## Finding the pressure that gives BeTe (zinc blende) a chosen Young's modulus

Which pressure gives BeTe (zinc blende) a Young's modulus of 100 GPa, within 1 GPa? We find out by calculation with PBEsol in VASP. Runs are available only at 0, 2, 4 and 6 GPa.

First run: at 6 GPa, the result is 114 GPa. The first run used an extreme setting. Its value is too high. Only settings on one side remain. The next run uses 4 GPa. It gives 110 GPa. Fitting a straight line to the last two runs gives about −1.0 GPa. So the next run is at 0 GPa. It gives 100 GPa. The result is close enough to 100 GPa. The search is complete after three runs.